Search of crystals that contain niobium for a crystal of given mean nearest-neighbour distance

The aim is to find, among 12 crystals that contain niobium, a crystal with a mean nearest-neighbour distance of 2.75 Å, to within 0.02 Å. Each candidate is calculated in turn with r2SCAN in VASP. The mean atomic mass is already known for each candidate, as listed below.

```
candidate  structure  mean atomic mass (u)
Ti3NbN4        Pm-3m                 36.57
Sr2NbInO6      Fm-3m                 47.90
HfNbCN           R3m                 74.35
NbAg          P4/mmm                100.39
NbAl6W        P4/mmm                 54.83
Ti5NbN6        P-3m1                 34.69
Nb3Ge          Pm-3n                 87.84
TaNb2Al9        Immm                 50.80
TaNbAs4         P2/c                 95.59
Nb6Si2CN3       Amm2                 55.64
Nb2Mo2CN3       P3m1                 53.97
NbInO4          P2/c                 45.29
```

For crystals that contain niobium, earlier results show mean atomic mass and mean nearest-neighbour distance mostly rising together: a higher mean atomic mass usually means a larger mean nearest-neighbour distance. I pick candidates accordingly.

Starting with Sr2NbInO6, I obtain 2.17 Å. That is too low, so I turn to a crystal with a higher mean atomic mass: TaNbAs4, at 95.59 u. It gives 2.60 Å. The result is below the target. Next is NbAg, whose mean atomic mass is higher at 100.39 u. It gives 2.76 Å. That puts it within the tolerance of the target, so this is the crystal sought, found after three runs.